We searched 12 crystals of space group P3m1 for an elastic constant C13 of 127.3 GPa (within 5.0 GPa). The elastic constant C13 of each candidate was computed in turn with r2SCAN in the unnamed plane-wave code.

Earlier calculations give the volume per atom for every candidate, as summarised in the following table.

```json
[
  {"candidate": "Zn3TeS2", "volume per atom (Å³)": 22.422},
  {"candidate": "Ga2InAs2P", "volume per atom (Å³)": 23.751},
  {"candidate": "Mg6TeSe5", "volume per atom (Å³)": 27.455},
  {"candidate": "AuPdSnSb", "volume per atom (Å³)": 21.776},
  {"candidate": "Al3SbAs2", "volume per atom (Å³)": 24.987},
  {"candidate": "VSiC2", "volume per atom (Å³)": 10.898},
  {"candidate": "Hf2VCN2", "volume per atom (Å³)": 10.928},
  {"candidate": "Hf3Al2WC2", "volume per atom (Å³)": 15.520},
  {"candidate": "Mg2Cd2TeSe3", "volume per atom (Å³)": 29.279},
  {"candidate": "Ta3MoC2", "volume per atom (Å³)": 13.462},
  {"candidate": "ScAl3Ga2N6", "volume per atom (Å³)": 11.372},
  {"candidate": "Cd4SeS3", "volume per atom (Å³)": 26.227}
]
```

Earlier results for crystals of space group P3m1 show that those with a larger volume per atom mostly have a lower elastic constant C13, and we use this to guide the choice among them. Calculating ScAl3Ga2N6 first, we find an elastic constant C13 of 106.8 GPa. The result falls short of the target, which points to a smaller volume per atom. We therefore take VSiC2 (10.898 Å³) and obtain 129.2 GPa. That result lies within the tolerance, which makes this crystal the one sought. The search took two runs in total.